The lattice parameter a of TaAs (I4_1md) depends on the share of As replaced by P. The setting at which it reaches 3.375 Å, within 0.006 Å, is located here by calculations with PET-OMAD-S in UPET. Calculations can be performed only at the following settings: 0, 25, 50, 75 and 100 %.

The search begins at 75 %, where the value obtained is 3.341 Å.

As the result is too low and its dependence on the setting is not yet known, a second run is carried out at 50 %. The value obtained is 3.372 Å.

The result is thus close enough to the target, and the search is complete after two runs.